## Adjusting strain along [100] under uniaxial stress to reach a set uniaxial stress for VNi2 (Immm)

Calculations with LDA in CP2K are used to find the strain along [100] under uniaxial stress at which the uniaxial stress of VNi2 (Immm) equals −5.214 GPa to within 0.500 GPa. Runs can only be made at the following settings: -2, -1, +1 and +2 %.

Run 1 at +2 %: 3.723 GPa. The result so far is too high, and more stretching needs more tensile stress. On that basis the search continues with +1 %, which returns 2.181 GPa. The value moved toward the target without reaching it. A run further on, at −2 %, yields −5.384 GPa. This is within tolerance of the target, and the search ends. Interpolation gives approximately −1.93 % for an exact value of −5.214 GPa.